Which of the 13 crystals of space group R-3m has a minimum direct gap of 4.14 eV, give or take 0.20 eV? I checked one candidate at a time with r2SCAN+rVV10 calculations in VASP 6.6.1. The crystal structures were relaxed with PBE+D3(BJ) before these calculations. The table gives the mean atomic mass, known beforehand, for each candidate.

```json
[
  {"candidate": "MgCl2", "mean atomic mass (u)": 31.7},
  {"candidate": "MgI2", "mean atomic mass (u)": 92.7},
  {"candidate": "Sb2Te2Se", "mean atomic mass (u)": 115.5},
  {"candidate": "Bi2Se3", "mean atomic mass (u)": 131.0},
  {"candidate": "Tl2O", "mean atomic mass (u)": 141.6},
  {"candidate": "CdCl2", "mean atomic mass (u)": 61.1},
  {"candidate": "MgBr2", "mean atomic mass (u)": 61.4},
  {"candidate": "MgF2", "mean atomic mass (u)": 20.8},
  {"candidate": "Sc2Te3", "mean atomic mass (u)": 94.5},
  {"candidate": "Sb2S3", "mean atomic mass (u)": 67.9},
  {"candidate": "CdI2", "mean atomic mass (u)": 122.1},
  {"candidate": "Sb2TeSe2", "mean atomic mass (u)": 105.8},
  {"candidate": "HfNCl", "mean atomic mass (u)": 76.0}
]
```

Among crystals of space group R-3m, a higher mean atomic mass has mostly gone with a smaller minimum direct gap in earlier results. That steered which candidate I picked next.

First up was Sc2Te3, with a result of 1.25 eV. With the result too low, CdCl2 came next because of its lower mean atomic mass (61.1 u). It gave 4.24 eV. This one fits, and the search ended after two runs.